The strain along [0001] under uniaxial stress at which the density of Co3Rh (P-6m2) reaches 10.064 g/cm³, within 0.010 g/cm³, was determined by calculations with PBEsol in VASP. Runs can only be carried out at the following settings: 0, +1.2, +2.4 and +3.6 %.

The search was started at 0 %, where 10.269 g/cm³ was obtained. Because the result so far was too high and stretching a crystal usually lowers its density, +2.4 % was chosen next. It gave 10.131 g/cm³. From a straight line through the last two runs, the target is expected at about +3.6 %. The closest available setting is +3.6 %, and it gave 10.058 g/cm³. The tolerance is met by this value, so the search was concluded.